Calculations with PET-MAD-S 1.6 in UPET 0.3.1, made for one candidate at a time, are used to identify which of 14 crystals of space group Fmm2 that contain antimony has a lattice parameter b of 11.02 Å, within 0.10 Å.

Known values of the mean atomic mass for all candidates appear in the table below.

\begin{tabular}{lr}
\hline
candidate & mean atomic mass (u) \\
\hline
Ag12Sn3Sb & 110.8 \\
Ga3InSb2P2 & 78.7 \\
Al2Ga2SbAs3 & 67.5 \\
Al2Ga2Sb3As & 79.2 \\
GaIn3Sb2As2 & 100.9 \\
Ga3InSb2As2 & 89.7 \\
Ga2In2Sb3P & 95.7 \\
Mg6BiSbAs2 & 62.6 \\
Pd12Sn3Sb & 109.7 \\
Al3InSb2P2 & 62.7 \\
GaIn3Sb2P2 & 90.0 \\
AlAg12SiSb2 & 99.6 \\
AlIn3Sb2P2 & 84.6 \\
Ga2In2SbP3 & 73.0 \\
\hline
\end{tabular}

Previous results show a trend within crystals of space group Fmm2 that contain antimony: a higher mean atomic mass mostly goes with a larger lattice parameter b. The search uses this to choose.

For the first candidate, GaIn3Sb2P2, the lattice parameter b comes out as 8.66 Å. A higher mean atomic mass is needed after this low result, and Ag12Sn3Sb, at 110.8 u, is calculated next, giving 12.02 Å. According to a linear estimate from the last two results, the target corresponds to a mean atomic mass of about 104.6 u. The nearest remaining candidate is GaIn3Sb2As2, at 100.9 u, which yields 8.81 Å. A linear estimate puts the target at a mean atomic mass of about 107.7 u. Of the remaining crystals, Pd12Sn3Sb is nearest, at 109.7 u, and it yields 11.64 Å. The search ended without a match. Based on the results gathered and the rule that guided the search, the wanted crystal was expected to have a mean atomic mass between 100.9 u and 109.7 u, yet none of the untried candidates fell within that range. The closest result was that of Pd12Sn3Sb, at 11.64 Å.